Screening single layers by effective hole mass

Which of 9 single layers has an effective hole mass of 2.514 mₑ, within 0.010 mₑ? We calculate the effective hole mass for one candidate at a time, using LDA in FLEUR. A different method, PBE, was used to relax the structures first. Before we begin, it helps to see what is known. Earlier calculations give the following band gaps for the candidates.

\begin{tabular}{lr}
\hline
candidate & band gap (eV) \\
\hline
MnBi2Te2Se2 & 0.37 \\
BiSbI6 & 2.23 \\
AuCl & 2.16 \\
SnSeS & 0.83 \\
HfSeS & 0.74 \\
AuI & 2.03 \\
La2MnTe2Se2 & 0.57 \\
AuBr & 1.99 \\
WTeSe & 1.34 \\
\hline
\end{tabular}

Earlier results for single layers show that those with a larger band gap mostly have a larger effective hole mass. We use this to guide the choice.

The search opens with SnSeS, whose effective hole mass turns out to be 0.349 mₑ. That is too low, so next we pick a crystal with a larger band gap: BiSbI6, at 2.23 eV. It gives 2.508 mₑ. This crystal meets the target of 2.514 mₑ. The search took two runs.